The thickness of a film with (10-10) faces at which the mean nearest-neighbour distance of AuSn (NiAs type) equals 2.776 Å within 0.001 Å is sought. Calculations are carried out with PBEsol in SIESTA. Runs are restricted to the settings 3.8, 7.5, 11.3 and 15 Å.

Starting at 11.3 Å, the first result is 2.803 Å. With the value too high and the direction unknown, the next run is placed at 7.5 Å, where 2.794 Å is found. The last step went in the right direction but not far enough, so the next run is made further on, at 3.8 Å. It gives 2.776 Å. The target is thereby met within the tolerance, so no further runs are made.